Finding the biaxial strain in the (001) plane that sets the volume per atom of Ge2Sn2Te2SeS (Pm)

Here the biaxial strain in the (001) plane is varied until the volume per atom of Ge2Sn2Te2SeS (Pm) lies within 0.1 Å³ of 27.0 Å³. Every run uses rev-vdW-DF2 and the program Quantum ESPRESSO. The calculations can be carried out only at the following settings: -3, -1.5, 0 and +3 %.

Starting at 0 %, the result is 27.7 Å³. As the current value is too high and stretching a crystal usually gives it more volume, the search moves to −3 %. This gives 26.4 Å³. A linear estimate from the last two runs puts the target at roughly −1.6 %. The nearest setting we can use is −1.5 %, and there the result is 27.0 Å³. The value is now close enough to 27.0 Å³, and no further runs are needed.